Which of 9 crystals of space group R3 has a minimum direct gap of 4.5 eV, within 0.2 eV? The minimum direct gap is calculated for one candidate at a time with PBE0 in VASP. Structures had previously been relaxed with r2SCAN. Each candidate's mean atomic mass, known in advance, is given below.

```
candidate,mean atomic mass (u)
Hg6Se5S,135.87
Li7SbO6,19.02
Li7BiO6,25.25
Al7As6P,47.81
Zn6Se5S,68.27
Lu3GaO6,69.06
Li7NbO6,16.96
Mg6Se5S,47.73
Cd6Se5S,91.78
```

In earlier results for crystals of space group R3, those with a higher mean atomic mass mostly showed a smaller minimum direct gap. Candidates are chosen with this in mind. Hg6Se5S is taken first and gives 0.7 eV. Since the value is too low, Zn6Se5S follows, with its lower mean atomic mass of 68.27 u. The result is 3.3 eV. A straight line through the last two results puts the target at a mean atomic mass of about 37.07 u. Of those left, Mg6Se5S comes nearest (47.73 u) and gives 4.4 eV. The search ends here, as this crystal fulfils the requirement.